Using PET-MAD-S 1.6 in UPET, we calculate the minimum optical phonon frequency of 14 crystals of space group Cm that contain nitrogen one after the other until one of them comes within 3.00 cm⁻¹ of 111.98 cm⁻¹. From earlier calculations, the bulk modulus of each candidate is already known. The values are listed below.

| candidate | bulk modulus (GPa) |
|---|---|
| Al4Ga2AsN5 | 167 |
| Hf2Ti2CN3 | 236 |
| Ga2In4As3N3 | 91 |
| Ga2BiN3 | 123 |
| YAlGa2N4 | 161 |
| YSc4Al2InN8 | 147 |
| HfNb2MoN4 | 237 |
| NbMoN2 | 288 |
| TiTaCN | 254 |
| Y2ScInN4 | 168 |
| Y3Sc2GaN6 | 160 |
| Ti3VC2N2 | 268 |
| Ta5NbN3 | 239 |
| Y3Sc3AlN7 | 161 |

Earlier results suggest a useful rule for crystals of space group Cm that contain nitrogen: those with a higher bulk modulus mostly have a higher minimum optical phonon frequency. The search followed this rule.

First we calculate NbMoN2 and obtain 125.48 cm⁻¹.

To bring the value down, we take Ti3VC2N2, which has a lower bulk modulus (268 GPa). This gives 187.25 cm⁻¹.

The result for Ti3VC2N2 moved away from the target, against the rule of thumb, so the bulk modulus is not all that counts. We continue the search. Since the value is too high, the next choice is Ga2BiN3, with a lower bulk modulus of 123 GPa. Its result is 75.07 cm⁻¹.

A linear estimate from the last two results gives a bulk modulus of about 171 GPa. The closest remaining candidate is Y2ScInN4, at 168 GPa. It gives 113.15 cm⁻¹.

This crystal is the one the search was after. Finding it took four runs in total.